## Biaxial strain in the (001) plane needed to reach a target mean nearest-neighbour distance in Hg2TeS (P-4m2)

Using MACE-MPA-0 in MACE 0.3.16, we determine at which biaxial strain in the (001) plane the mean nearest-neighbour distance of Hg2TeS (P-4m2) comes to 2.7096 Å, within 0.0006 Å. Keep in mind that runs exist only for -1, -0.5, 0, +0.5 and +1 %, so the answer must be one of these settings.

We begin at 0 %, where the calculation gives 2.7031 Å. Because stretching a crystal usually moves its atoms apart, a result that is too low tells us which side to search on. The next run uses +1 % and gives 2.7095 Å. This is within the tolerance, so the search ends here.